## Target density for TaVO5 (P2_1/m): search over strain along [100] under uniaxial stress

At which strain along [100] under uniaxial stress does the density of TaVO5 (P2_1/m) come to 5.77 g/cm³, within 0.01 g/cm³? Calculations with r2SCAN in VASP 6.6.1 are used to answer this. Runs can be performed at -3, -2, -1 and 0 %, and at no other setting.

At 0 %, the first run yields 5.73 g/cm³.

It is known that stretching a crystal usually lowers its density. As the value was too low, the search moved to −1 %, and the result was 5.77 g/cm³.

The deviation from the target is within the tolerance. The search therefore ends.